The search covers 8 crystals that contain zinc. Band gap is calculated successively with PBE in FLEUR MaX-R8.1 until a value within 0.100 eV of 2.737 eV is found. Before the property calculations, each structure was relaxed with r2SCAN. Mean atomic mass is already known for each candidate:

```
candidate           mean atomic mass (u)
CaZn2Sb2 (P-3m1)                   82.87
ZnSn3O4 (Cmmm)                     60.69
ZnGa2S4 (I-4)                      47.58
Zn3TeSe2 (P-3m1)                   80.28
ZnTe (zinc blende)                 96.49
Zn2BiBr (R-3m)                    104.91
Mg5ZnO6 (P-6m2)                    23.57
ZnSiN2 (R-3m)                      30.37
```

Earlier results for crystals that contain zinc show that those with a higher mean atomic mass mostly have a smaller band gap. This guides the choice of candidates.

For ZnSiN2, the first candidate, the calculation gives 2.319 eV.

The result falls short of the target. The next choice, Mg5ZnO6, has a lower mean atomic mass of 23.57 u and gives 2.743 eV.

This is the crystal being searched for, and the search ends.